## A step-by-step search among films with (11-20) faces for a target ionisation energy

In this example we search among 16 films with (11-20) faces. The goal is an ionisation energy of 4.429 eV, within 0.090 eV. We run LDA calculations in Quantum ESPRESSO, one candidate after another.

Before we start, let us look at what is known. Earlier calculations provide the band gap of each candidate. The table lists them.

| candidate | crystal structure | film | band gap (eV) |
|---|---|---|---|
| LiZnSb(11-20) | P6_3mc | 4.3 Å | 0.935 |
| Y2Ga5In3N10(11-20) | – | 8 Å, Y at the surface | 1.243 |
| CdHgAsI(11-20) | R3m | 4.4 Å | 2.264 |
| Zn5Se2S3(11-20) | R3m | 7.6 Å | 2.284 |
| ScGaN2(11-20) | R-3m | 9.3 Å | 1.135 |
| GaInAsP(11-20) | R3m | 4.0 Å | 1.610 |
| Sr2CaF6(11-20) | P-3m1 | 5.9 Å | 5.481 |
| Al2PN(11-20) | P3m1 | 5.2 Å | 1.346 |
| HgCdTe2(11-20) | P3m1 | 9.1 Å | 1.113 |
| Cd3Te2Se(11-20) | P3m1 | 4.5 Å | 1.849 |
| NaAlSeS(11-20) | R3m | 5.4 Å | 1.568 |
| LaYO3(11-20) | P-3m1 | 7.5 Å | 2.747 |
| GaAlN2(11-20) | P3m1 | 7.8 Å | 2.191 |
| NaYF4(11-20) | R-3m | 5.7 Å | 5.940 |
| AlInSbAs(11-20) | P3m1 | 4.3 Å | 1.527 |
| GaAgO2(11-20) | P3m1 | 4.6 Å | 1.084 |

For films with (11-20) faces, a larger band gap mostly goes with a higher ionisation energy. Earlier results show this. It helps us pick the next candidate. The search starts at GaAgO2(11-20). There the ionisation energy is 6.348 eV. The target is lower than this. We move to a crystal with a smaller band gap. That is LiZnSb(11-20), at 0.935 eV. The result is 4.476 eV. This crystal is the one we wanted. The search ends after two runs.